The volume per atom of 12 crystals of three elements is calculated one candidate at a time, with HSE06 in VASP, until one comes within 0.900 Å³ of 21.271 Å³. The following table gives the known mean atomic mass of every candidate.

```
candidate  structure  mean atomic mass (u)
Li2AlPd        F-43m                 36.82
Mg5ZnO6        P-6m2                 23.57
GaB3N4         P-43m                 19.77
ZrZnO3        I4/mcm                 40.92
ZrSnO4         P-4m2                 45.66
MgZnTe2       Pmc2_1                 86.22
VGaO4           P2/c                 30.78
GaIn3S6           P1                 60.65
TiSn3O8         Immm                 44.33
LaAlS3          R-3c                 52.41
In2TeSe         Fmmm                109.05
In6AsN5         P31m                 69.49
```

For crystals of three elements, a higher mean atomic mass has in earlier results usually been accompanied by a larger volume per atom. The next candidate was selected accordingly.

1. The search begins with VGaO4, which gives 9.606 Å³.
2. The result lies below the target, so In6AsN5, whose mean atomic mass is higher at 69.49 u, is calculated next. It yields 17.112 Å³.
3. The straight line through the two latest results indicates a mean atomic mass of about 90.94 u. Among those left, MgZnTe2, at 86.22 u, is nearest. It yields 31.361 Å³.

Within the set of candidates, the search produced no match. According to the results and the rule governing the search, a mean atomic mass between 69.49 u and 86.22 u would be required. No untried candidate has a value in this interval. The result closest to it was 17.112 Å³, for In6AsN5.